The aim was to find the share of Co replaced by Cu at which the lattice parameter c of TaAlCo2 (P4/mmm) reached 6.70 Å, within 0.01 Å. This was answered with PET-OMat-S calculations in UPET. No runs were possible between or beyond the listed settings, which were 0, 6.25, 12.5 and 25 %.

The first run, at 6.25 %, gave 6.56 Å. Too low so far. One run alone could not show the direction, and a second was made at 0 %, with 6.51 Å. From the last two runs, a linear estimate pointed to about 23.8 %. At 25 %, the nearest setting available, the result was 6.70 Å. With this the target was reached within the tolerance. The search took three runs in total.